The question is which of 10 crystals of four elements has an effective hole mass of 0.424 mₑ, within 0.040 mₑ. I calculate the effective hole mass with LDA in CP2K, one candidate at a time. The geometries come from an earlier relaxation with PBE. Earlier calculations give the band gap for each candidate, as follows.

| candidate | band gap (eV) |
|---|---|
| Mg8TeSe3S4 (P3m1) | 0.9 |
| Sc4AlInN6 (C2) | 1.0 |
| KTi2BiO6 (Amm2) | 2.4 |
| Mg2ZnCdO4 (Pm) | 1.0 |
| ZrTi2Pb3O9 (P4mm) | 1.8 |
| CaLaAlO4 (I4mm) | 2.9 |
| Zn2Cd4Se3S3 (P3m1) | 0.3 |
| MgZn4Se4S (R3m) | 1.1 |
| MgPbSeS (R3m) | 0.7 |
| ScAlGa2N4 (Cmm2) | 1.3 |

For crystals of four elements, earlier results link a larger band gap to a larger effective hole mass in most cases. That guided which candidate I took. Starting with ZrTi2Pb3O9, I obtain an effective hole mass of 0.561 mₑ. That is too high, so the next candidate should have a smaller band gap. I chose ScAlGa2N4, whose band gap is 1.3 eV. It gives 0.447 mₑ. That is within tolerance of the target, so this is the crystal the search was for.